Zn3As2 (Pn-3m): finding the right pressure for a target mean nearest-neighbour distance

What pressure puts the mean nearest-neighbour distance of Zn3As2 (Pn-3m) at 2.4955 Å? Within 0.0030 Å is good enough. We try settings one by one with PBEsol in VASP. We can't pick any setting we like. We can run at 0, 1.5, 3 and 6 GPa, and only there.

Start with 0 GPa. It comes out at 2.5301 Å.

Right now we are too high. Here is the physics: pressure usually brings the atoms closer together. That points to 3 GPa. The result is 2.4957 Å.

That is close enough to 2.4955 Å. The search is done after two runs.